At which thickness of a film with (11-20) faces does the band gap of Mg2TeS (P3m1) reach 2.583 eV, within 0.009 eV? We answer this with PBEsol calculations in the unnamed plane-wave code. Runs are only possible at the settings 4.3, 6.4, 8.6 and 10.7 Å.

The first run, at 10.7 Å, gives 2.365 eV. 8.6 Å is tried next and gives 2.511 eV. It was the only direction left, because the first run used an extreme setting and its value was too low.

The direction was right, the step too short. At 6.4 Å, further on, the result is 2.582 eV. This is within the tolerance, so the search ends.

The runs discussed on this page are summarised in the table below, in the order they were made.

| thickness (Å) | band gap (eV) |
|---|---|
| 10.7 | 2.365 |
| 8.6 | 2.511 |
| 6.4 | 2.582 |